## Screening crystals of four elements for a chosen value of band gap

We search 10 crystals of four elements for a band gap of 2.5 eV, within 0.1 eV, calculating one candidate at a time with AM05 in SIESTA 5.4.2.

For reference, the table lists the formation energy of each candidate, taken from earlier calculations.

<table>
<tr><th>candidate</th><th>formation energy (eV/atom)</th></tr>
<tr><td>Ba2TiNbO6 (P4/mmm)</td><td>-3.1490</td></tr>
<tr><td>Ag2PdGeO4 (I-4m2)</td><td>-0.4820</td></tr>
<tr><td>CoPt3SiGe3 (Pm)</td><td>-0.4727</td></tr>
<tr><td>ZrHfTi2O8 (P2)</td><td>-3.3070</td></tr>
<tr><td>Bi2P2Te2S (P2/m)</td><td>0.1142</td></tr>
<tr><td>TiSnPb2O6 (Fm-3m)</td><td>-1.8345</td></tr>
<tr><td>AlGaTeS2 (Imm2)</td><td>-0.7424</td></tr>
<tr><td>Mg4Al6SO12 (I-43m)</td><td>-2.7741</td></tr>
<tr><td>SrLi2Nb2O7 (I4/mmm)</td><td>-2.7315</td></tr>
<tr><td>InAg9SnBi (P3m1)</td><td>0.0056</td></tr>
</table>

For crystals of four elements, earlier results indicate that the formation energy and the band gap mostly move in opposite directions, with a higher formation energy going with a smaller band gap. We let this guide the search.

1. The search starts with Ag2PdGeO4, for which the result is 0.0 eV.
2. Since the result is below the target, we turn to a crystal with a lower formation energy, namely Mg4Al6SO12 (-2.7741 eV/atom). It gives 4.1 eV.
3. The linear estimate from the last two results is a formation energy of roughly -1.8796 eV/atom. Among those left, TiSnPb2O6, at -1.8345 eV/atom, is nearest, and its calculation gives 2.5 eV.

The search is thus finished after three runs, since this crystal is the one we set out to find.